Pressure required for a target Poisson's ratio in GeO2 (rutile)

Calculations with PBEsol, carried out in Quantum ESPRESSO, were used to determine the pressure at which the Poisson's ratio of GeO2 (rutile) equals 0.276 within 0.002. The search is restricted to the computed settings, namely 0, 1.5, 3 and 6 GPa.

The run at 3 GPa, the first of the series, gives 0.270.

Being too low, the result calls for a second run. With no direction known from one run, 1.5 GPa is chosen, giving 0.265.

On a straight line through the last two results, the target lies at approximately 4.8 GPa. At 6 GPa, the closest available setting, the value is 0.281.

No setting meets the tolerance. The target of 0.276 lies between the results for the neighbouring settings 3 GPa and 6 GPa, but neither is close enough. The closer of the two is 6 GPa, with 0.281. A straight line between the two results reaches the target at about 4.6 GPa.